### Which of the crystals of space group Imm2 has the minimum direct gap I am after

I am searching 12 crystals of space group Imm2 for a minimum direct gap of 1.06 eV, within 0.10 eV, calculating one candidate at a time with PBEsol in SIESTA. The volume per atom for every candidate is known from previous runs. Here they are:

<table>
<tr><th>candidate</th><th>volume per atom (Å³)</th></tr>
<tr><td>Pb4TeSe3</td><td>36.61</td></tr>
<tr><td>MgZn2O3</td><td>11.91</td></tr>
<tr><td>Zn4CdTe4S</td><td>28.01</td></tr>
<tr><td>Zn2CdHg2Te5</td><td>32.27</td></tr>
<tr><td>BaSrTi2O6</td><td>12.29</td></tr>
<tr><td>AlGaCu2O4</td><td>10.51</td></tr>
<tr><td>K2TiBr2Cl4</td><td>26.08</td></tr>
<tr><td>Mg4CdTe4S</td><td>31.82</td></tr>
<tr><td>BaSrHf2O6</td><td>13.95</td></tr>
<tr><td>BaSrZr2O6</td><td>14.24</td></tr>
<tr><td>Al2GaAsP2</td><td>21.42</td></tr>
<tr><td>AlGa2Sb3</td><td>29.17</td></tr>
</table>

From what I have seen before for crystals of space group Imm2, the minimum direct gap tends to fall as the volume per atom rises. I pick candidates on that basis. The first candidate is Al2GaAsP2, and its minimum direct gap comes out as 1.50 eV. To bring the value down I chose K2TiBr2Cl4, whose volume per atom of 26.08 Å³ is larger. Its result is 1.36 eV. The last two results point, along a straight line, to a volume per atom near 36.07 Å³. I ran Pb4TeSe3, whose volume per atom is 36.61 Å³, and got 0.95 eV. Linear estimate: volume per atom about 33.78 Å³. Nearest remaining: Zn2CdHg2Te5, 32.27 Å³. Result: 0.28 eV. The result for Zn2CdHg2Te5 moved away from the target, against the rule of thumb, so the volume per atom is not all that counts. To bring the value up I chose Zn4CdTe4S, whose volume per atom of 28.01 Å³ is smaller. Its result is 1.04 eV. This is within tolerance, so the search ends here after five runs.